The task is to find the biaxial strain in the (001) plane that brings the mean nearest-neighbour distance of SrY2CoO5 (Immm) to 2.1535 Å, within 0.0010 Å. Calculations with PBEsol in the unnamed code answer it. At present the workflow accepts just the settings -2.4, -1.2, 0, +1.2 and +2.4 %.

At 0 %, the first calculation yields 2.1681 Å.

The result so far is too high. Since stretching a crystal usually moves its atoms apart, the search moves to -2.4 %, which gives 2.1538 Å. That meets the tolerance, and the search for 2.1535 Å ends here.